Sought is the shear strain between [001] and [010] at which LiHS (Ama2) has a mean nearest-neighbour distance of 1.724 Å, within 0.001 Å. Calculations with PBEsol in the unnamed plane-wave code are used. Runs are restricted to 0, +2.25, +4.5 and +6.75 %, and no other settings can be used.

A first run is made at +4.5 %, giving 1.721 Å. Since the result is too low and one run does not show the direction, +2.25 % is tried next. The result is 1.724 Å. Since the target is reached within the tolerance, the search is complete.